Question: at which biaxial strain in the (100) plane does the in-plane stress of ZrHf3O8 (I-42m) reach −10.7 GPa, within 0.9 GPa? Calculations with PBE in VASP are used to answer it. For this search, runs are limited to -2.4, -1.2, +1.2 and +2.4 %.

The search starts at +2.4 %, which gives 6.4 GPa. So far the result is too high. It is known that more stretching needs more tensile stress. The next setting is therefore +1.2 %, and it yields 3.6 GPa. The previous step went the right way but fell short. At −2.4 %, further along, the result is −10.9 GPa. This meets the target of −10.7 GPa within the tolerance, and the search is complete after three runs.